Picking a crystal by its shear modulus from crystals that contain zinc

Among 12 crystals that contain zinc, which reaches a shear modulus of 43.1 GPa to within 1.0 GPa? UPET 0.3.1 calculations with PET-OMat-S, one candidate at a time, will tell.

The volume per atom of each candidate is known from earlier calculations:

\begin{tabular}{lrr}
\hline
candidate & structure & volume per atom (Å³) \\
\hline
Mg4ZnHgAs4 & P3m1 & 21.448 \\
ZnRhP2 & R3m & 19.094 \\
MgZnCd2Te3Se & Pmm2 & 32.325 \\
MgZn2CdSeS3 & Cm & 23.226 \\
ZnO & wurtzite & 12.410 \\
Zn2AlPt3 & P4/mmm & 14.646 \\
ZnCu2SnTe3S & P1 & 26.918 \\
Zn3HgTe3S & Pmm2 & 28.774 \\
Sr2ZnAsP & Cmc2\_1 & 26.719 \\
Zn4CdTe2Se2S & Cm & 26.366 \\
Zn3PtTeSe3 & P4/mmm & 20.119 \\
ZnHg2Se3 & C2 & 27.230 \\
\hline
\end{tabular}

Guide for the choice: in earlier results for crystals that contain zinc, the shear modulus was mostly lower where the volume per atom was larger.

We start with Mg4ZnHgAs4 and obtain 19.4 GPa.

Too low, so next comes a crystal with a smaller volume per atom: ZnO, at 12.410 Å³. It gives 43.6 GPa.

This is the crystal that was looked for. Total: two runs.